Which of 12 crystals of space group Amm2 that contain germanium has a formation energy of -0.647 eV/atom, within 0.050 eV/atom? Candidates are calculated one at a time with LDA in VASP. The table below collects the volume per atom of each candidate, known from previous calculations.

```
candidate     volume per atom (Å³)
ZrSiGe2                     19.851
ZrHfCo4SiGe3                13.595
TiNbGe2                     16.002
PdPt5Ge3                    14.871
HfTiGe2                     16.449
ZrWSi2Ge2                   15.245
WMoSi2Ge2                   13.912
ZrTiGe2                     16.828
ZrHfCo4Si3Ge                13.067
GeSnO3                      12.999
Pd5PtGe3                    14.478
Li8SiGeO8                    8.983
```

Within crystals of space group Amm2 that contain germanium, earlier results mostly pair a larger volume per atom with a higher formation energy. The selection follows this.

For ZrSiGe2, the first candidate, the calculated formation energy is -0.144 eV/atom. Too high. Next is ZrTiGe2, which has a smaller volume per atom (16.828 Å³), giving -0.608 eV/atom. This is the crystal we were looking for, so the search stops here.